Tuning the band gap of BN (zinc blende) by thickness of a film with (110) faces

For BN (zinc blende), the thickness of a film with (110) faces is varied until the band gap is 0.35 eV within 0.10 eV. All runs use LDA in the unnamed code. Calculations can be run at 3.8, 7.6, 11.5 and 15.3 Å only.

Starting at 11.5 Å gives 2.39 eV.

This is too high, and one run does not show which way to go. A second run at 7.6 Å gives 2.35 eV.

The last step went the right way but not far enough. At 3.8 Å the result is 0.38 eV.

This is within the tolerance. The search is complete after three runs.